We search 11 crystals that contain calcium for one whose volume per atom equals 15.79 Å³ within 0.80 Å³. Each candidate requires a calculation with PBE, carried out in VASP 6.6.1.

The mean atomic mass is already known for each candidate and is listed below.

```
candidate            mean atomic mass (u)
Ca2Y (R-3m)                          56.4
CaSe (CsCl type)                     59.5
SrCaTe2 (R-3m)                       95.7
CaLi2O2 (P-4m2)                      17.2
Ca2AlO (P4/mmm)                      30.8
CaNi2 (cubic Laves)                  52.5
CaTl (CsCl type)                    122.2
Ca2Al2O3 (R-3m)                      26.0
CaAuRu2 (Cmcm)                      109.8
CaGe4N (P6/mmm)                      57.4
CaCu3C2 (P4/mmm)                     42.5
```

Since earlier results for crystals that contain calcium show that a higher mean atomic mass mostly comes with a larger volume per atom, the candidates are chosen with this in mind.

We begin with Ca2AlO, which gives 26.50 Å³. The value is above the target, which points to a lower mean atomic mass. Accordingly, CaLi2O2 (mean atomic mass 17.2 u) is calculated and gives 14.92 Å³. A straight line through the last two results puts the target at a mean atomic mass of about 18.2 u. Of the remaining candidates, Ca2Al2O3 comes nearest (26.0 u), and it gives 15.07 Å³. This agrees with the target of 15.79 Å³ within the tolerance, which identifies the crystal sought after three runs.